Calculations with PW91 (SIESTA) were used to establish which share of Zn replaced by Cd brings the band gap of ZnTe (zinc blende) to 1.27 eV, with a tolerance of 0.03 eV. Only the settings 0, 25, 50, 75 and 100 % were accessible in the calculations.

A value of 0.77 eV is obtained in the first run, at 75 %. With the result too low and no direction yet known, a second calculation at 100 % gives 0.65 eV. Going the other way, to 25 %, yields 1.05 eV. Still short of the target, the search continues further on at 0 %, where the result is 1.25 eV. The result meets the target of 1.27 eV within the tolerance, which ends the search.